Which share of Zn replaced by Mg brings the lattice parameter a of ZnTe (zinc blende) to 6.08 Å within 0.02 Å? Runs with PET-OMat-S+D3(BJ) in UPET answer this. The search is limited to 0, 25, 50, 75 and 100 %. Runs at other settings are not possible.

Starting at 100 % yields 6.42 Å. After a first run at the end of the range that came out too high, only one direction is left. 75 % gives 6.34 Å. The change was in the right direction but too small. A run further on, at 25 %, gives 6.17 Å. The last step went the right way but not far enough. The next run, at 0 %, gives 6.09 Å. This is within the tolerance, so the search ends.